Electron affinity among films that contain oxygen

Which of 10 films that contain oxygen has an electron affinity of 3.0 eV, within a tolerance of 0.1 eV? To answer this, the electron affinity is computed for each candidate in turn with rev-vdW-DF2 in VASP. The calculations rest on crystal structures obtained beforehand by relaxation with r2SCAN.

Earlier calculations provide the band gap of each candidate, as listed in the following table.

```
candidate	crystal structure	film	band gap (eV)
Zn3SO2(110)	Cmc2_1	10.2 Å	1.7
CaMoO4(001)	I4_1/a	8.5 Å	3.4
ZrHfO4(010)	Pc	10.5 Å	4.0
Ga2O3(0001)	R-3c	4.5 Å	2.2
CdGeO3(11-20)	R-3c	7.9 Å	1.0
GeSnO4(010)	Cmmm	6.6 Å	1.4
Ta2O5(010)	Pmmn	19.5 Å	1.1
SnSiO4(010)	Cmmm	6.4 Å	1.7
SiGeO4(001)	P2_1/c	9.4 Å	2.7
Sc2O3(100)	C2/m	22.5 Å	3.8
```

Prior results for films that contain oxygen suggest that the electron affinity is mostly smaller where the band gap is larger, and the search makes use of this relation. For CdGeO3(11-20), the first candidate, the electron affinity is found to be 5.7 eV. As the result is too high, Sc2O3(100) is chosen next, its band gap of 3.8 eV being larger. It produces 3.0 eV. This crystal is therefore the one sought, and the search concludes.